Among 10 crystals of three elements, I searched for one whose Fermi velocity is 3.556 ×10⁵ m/s to within 0.200 ×10⁵ m/s. Each candidate was calculated separately with PBEsol in Quantum ESPRESSO. From earlier calculations I already have the volume per atom for every candidate, as shown in the following table.

| candidate | structure | volume per atom (Å³) |
|---|---|---|
| CoNiSe2 | P-3m1 | 14.340 |
| MnCoNi2 | P2/m | 10.669 |
| BaZn2Ni | R3m | 21.704 |
| HgZnTe2 | P4/mmm | 25.067 |
| InNi2Sn | Heusler | 15.077 |
| TiPtSi2 | Pmmm | 13.898 |
| HfTaC2 | P-6m2 | 13.580 |
| TiZnPd2 | P4/mmm | 14.548 |
| ZrVN2 | Imm2 | 10.339 |
| HfNbC | R3m | 14.817 |

To choose among the candidates, I rely on earlier results for crystals of three elements, which show that those with a larger volume per atom mostly have a higher Fermi velocity.

My first calculation was for HfTaC2. It gave 6.159 ×10⁵ m/s. The result is above the target. Next came ZrVN2, with a smaller volume per atom of 10.339 Å³, which gave 2.034 ×10⁵ m/s. From a straight line through the last two results, the target lies at a volume per atom of about 11.535 Å³. The run for MnCoNi2, the nearest remaining candidate at 10.669 Å³, gave 2.523 ×10⁵ m/s. After three runs, I am ending the search without a match. Based on the results so far and the rule guiding the search, the crystal I am looking for should have a volume per atom between 10.669 Å³ and 13.580 Å³, but none of the untried candidates falls in that range. The closest result was that of MnCoNi2, with 2.523 ×10⁵ m/s.